### The thickness of a hydrogen-capped film with (111) faces at which C (diamond) reaches a target minimum direct gap

For C (diamond), we search for the thickness of a hydrogen-capped film with (111) faces that gives a minimum direct gap of 2.811 eV within 0.007 eV. The calculations use PBEsol in VASP 6.6.1. Only the settings 6.2, 8.2, 10.3 and 12.3 Å are open to calculation.

A first calculation at 12.3 Å gives 2.778 eV.
A first result below the target at the outermost setting leaves only one direction open. The search therefore turns to 10.3 Å and finds 2.812 eV.
The result meets the target within the tolerance, and the search stops after two runs.